Calculations with PBEsol (VASP) are used to find the biaxial strain in the (001) plane that brings the density of Si3GeC2 (Cm) to 3.903 g/cm³, within 0.005 g/cm³. Calculations are available only at the following settings: -2.4, -1.6, -0.8 and 0 %.

The first setting, 0 %, yields 3.860 g/cm³.

It is known that stretching a crystal usually lowers its density. As the value so far is too low, the search moves to -0.8 %, which gives 3.900 g/cm³. This agrees with the target within the tolerance. The search ends after two runs.